### Finding the strain along [010] under uniaxial stress at which Ta2Nb2AsP3 (C2) reaches a target density

Calculations with PBEsol in GPAW are used to find the strain along [010] under uniaxial stress at which the density of Ta2Nb2AsP3 (C2) equals 9.377 g/cm³ to within 0.007 g/cm³. Only the settings -3, -2, -1 and 0 % were available for the runs.

Starting at -2 %, the calculation gives 9.423 g/cm³. It is known that stretching a crystal usually lowers its density. With the present value too high, the next run therefore uses 0 %, which yields 9.330 g/cm³. Drawing a straight line through the last two results puts the target at about -1.0 %, so the next run is at -1 %, the nearest setting available. It gives 9.376 g/cm³. Here the tolerance is met, and the search stops after three runs in total.

The table below lists all runs described above, in the order in which they were carried out.

```
strain (%)	density (g/cm³)
-2	9.423
0	9.330
-1	9.376
```